We search among 8 crystals that contain barium for one with a formation energy of -2.8887 eV/atom within 0.0700 eV/atom, computing one candidate after the other with PBEsol in Quantum ESPRESSO. We start from the volume per atom of the candidates, which earlier calculations provide and the following table shows.

```
candidate	volume per atom (Å³)
BaPb3F8 (Pm-3m)	17.6
BaWMoPbO8 (I-4)	15.6
BaZrAl2O6 (P2_1/m)	13.8
BaSeS (Cc)	30.3
BaCaZrHfO6 (I-4)	13.7
BaPd2AsP (P4mm)	20.7
BaSrZrTiO6 (P4mm)	13.3
BaSrRu2O6 (Fm-3m)	12.3
```

Earlier results on crystals that contain barium guide the search. In that group, crystals whose volume per atom is larger mostly have a higher formation energy. The first candidate is BaPb3F8, and its formation energy comes out as -2.7337 eV/atom. That is too high, so we take a crystal with a smaller volume per atom: BaZrAl2O6, with 13.8 Å³. It gives -2.9215 eV/atom. With this the target -2.8887 eV/atom is reached, and this crystal is our answer. The search uses two runs.